Runs with PET-OMAD-S+D3(BJ) in UPET are used to find the biaxial strain in the (001) plane at which ZrSi3O8 (P-4m2) reaches a mean nearest-neighbour distance of 1.642 Å. A deviation of up to 0.001 Å is accepted. Calculations are available only at -3, -1.5, 0, +1.5 and +3 %.

A first calculation at +3 % yields 1.650 Å.

A result that is too high calls for a change of setting. The change is chosen because stretching a crystal usually moves its atoms apart. 0 % is taken next. It yields 1.642 Å. This value is close enough to the target. The search is complete.